Biaxial strain in the (0001) plane required for a given strain normal to the plane of Ta5Si3 (P6_3/mcm)

The objective is a strain normal to the plane of 0.700 % for Ta5Si3 (P6_3/mcm), to within 0.100 %, by adjusting the biaxial strain in the (0001) plane. Each run is a PET-OMAD-S calculation in UPET. Calculations are available only at the following settings: -2, -1, +1 and +2 %.

The first run, at +1 %, gives -0.621 %.

The value so far is too low. Since a crystal that is stretched in a plane usually gets thinner across it, the next run uses -1 %, which gives 0.659 %. The result is close enough to the target, and the search stops after two runs.